Target: an ionisation energy of 7.612 eV, within 0.040 eV, among 11 single layers that contain bromine. Method: r2SCAN in the unnamed code, one candidate per run.

The table below summarises the mean nearest-neighbour distance for each candidate, taken from earlier calculations.

| candidate | mean nearest-neighbour distance (Å) |
|---|---|
| MgCdBr4 | 2.7107 |
| NiBr2 | 2.5466 |
| BiSbBr2O2 | 2.5288 |
| MgHgBr4 | 2.7221 |
| MgZnBr4 | 2.6380 |
| MnBr2 | 2.6949 |
| BiBrO | 2.6143 |
| IrBr3 | 2.4979 |
| MgMnBr4 | 2.6840 |
| CoBr2 | 2.5890 |
| CdBr2 | 2.7936 |

For single layers that contain bromine, earlier results suggest that the mean nearest-neighbour distance and the ionisation energy mostly rise together. Candidates with a larger mean nearest-neighbour distance are therefore expected to have a higher ionisation energy. The first run is for CoBr2 and gives 6.685 eV. The result lies below the target, which points to a larger mean nearest-neighbour distance. The next candidate is MgHgBr4, with 2.7221 Å, and it gives 7.288 eV. A straight line through the last two results puts the target at a mean nearest-neighbour distance of about 2.7936 Å. Of the remaining candidates, CdBr2 comes nearest (2.7936 Å), and it gives 7.633 eV. The deviation is within the tolerance. The crystal sought has therefore been found after three runs.